The aim is to determine at which share of P replaced by Sb the longitudinal speed of sound of BP (zinc blende) reaches 5.89 km/s, within 0.20 km/s. This is addressed with calculations at the PBEsol level in VASP 6.6.1. Calculations are available only at 0, 25, 50, 75 and 100 %.

A first calculation at 50 % yields 7.49 km/s. The value is higher than the target. To establish which way to proceed, a second calculation is performed at 75 %, which yields 6.60 km/s. A linear estimate from the last two runs places the target at about 95 %. The run is made at 100 %, the nearest available setting, and gives 5.99 km/s. The result meets the target of 5.89 km/s within the tolerance, so the search stops after three runs.